## Finding the strain along [001] under uniaxial stress that gives Cd2WMoO8 (P2) the wanted uniaxial stress

This part concerns Cd2WMoO8 (P2). Using PBEsol calculations in Quantum ESPRESSO, I search for the strain along [001] under uniaxial stress at which its uniaxial stress is −3.31 GPa, give or take 0.40 GPa. I have set up calculations at -2.4, -1.2, +1.2 and +2.4 % only. Settings between these values are not possible.

My first calculation was at +2.4 %. The result is 3.51 GPa. The value so far was too high. Since more stretching needs more tensile stress, I moved to −1.2 %, on the side this points to, and obtained −1.74 GPa.

The linear estimate from the last two runs is about −2.3 %. At −2.4 %, the nearest setting I can use, the result is −3.51 GPa. That is close enough to the target of −3.31 GPa, and the search ends here.